Which of 11 crystals that contain tungsten has a maximum zone-centre phonon frequency without LO shift of 561.3 cm⁻¹, within 30.0 cm⁻¹? The maximum zone-centre phonon frequency without LO shift is calculated for one candidate at a time with r2SCAN in VASP. The table below lists the mean nearest-neighbour distance for each candidate. These values come from earlier calculations.

\begin{tabular}{lrr}
\hline
candidate & structure & mean nearest-neighbour distance (Å) \\
\hline
V3W & Fm-3m & 2.6252 \\
WMoO6 & P4mm & 1.8045 \\
NbW & CsCl type & 2.7971 \\
WP2 & Cmc2\_1 & 2.2631 \\
NbW & Fd-3m & 2.7928 \\
AlWO4 & Cmmm & 1.8959 \\
WMo & Cmmm & 2.7389 \\
TiWC & P3m1 & 2.1192 \\
PtW2 & fluorite & 2.6208 \\
AlWSe4 & Cmmm & 2.4807 \\
WMo & CsCl type & 2.7322 \\
\hline
\end{tabular}

Earlier results for crystals that contain tungsten show that those with a larger mean nearest-neighbour distance mostly have a lower maximum zone-centre phonon frequency without LO shift. This rule guides the choice of the next candidate.

The first candidate is V3W. Its maximum zone-centre phonon frequency without LO shift comes out as 286.0 cm⁻¹.

This is too low, so the next candidate should have a smaller mean nearest-neighbour distance. We take TiWC, whose mean nearest-neighbour distance is 2.1192 Å. It gives 677.0 cm⁻¹.

Linear estimate from the last two results: mean nearest-neighbour distance about 2.2689 Å. The nearest remaining candidate, WP2 at 2.2631 Å, gives 545.1 cm⁻¹.

This matches the target of 561.3 cm⁻¹ within the tolerance, so this crystal is the one we are looking for.